Search over shear strain between [100] and [010] for the wanted mean nearest-neighbour distance of Fe6CoPd (Amm2)

For Fe6CoPd (Amm2), we are looking for the shear strain between [100] and [010] that gives a mean nearest-neighbour distance of 2.427 Å within 0.001 Å. Each run is a PBEsol calculation in VASP. Runs are only possible at 0, +0.75, +1.5 and +2.25 %.

First up is the run at 0 %, which gives 2.445 Å. A value that is too high from the very end of the range narrows things down to one side. Our next run therefore used +0.75 %, and it returned 2.439 Å.

A linear estimate from the last two runs points to about +2.25 %. The nearest available setting is +2.25 %, and it gives 2.427 Å. That is within the tolerance, so the search ends here after three runs.